The mean nearest-neighbour distance of InN (wurtzite) as the biaxial strain in the (10-10) plane is varied

At which biaxial strain in the (10-10) plane does the mean nearest-neighbour distance of InN (wurtzite) come to 2.177 Å, within 0.001 Å? We answered this with PBE+D3 calculations in Quantum ESPRESSO 7.5. Only 0, +1, +2 and +3 % are available as settings for the runs.

The run at 0 % gives 2.167 Å.

The current result is too low. Because stretching a crystal usually moves its atoms apart, the search moved to +2 %, which gave 2.177 Å.

This lies within the tolerance, which ends the search after two runs.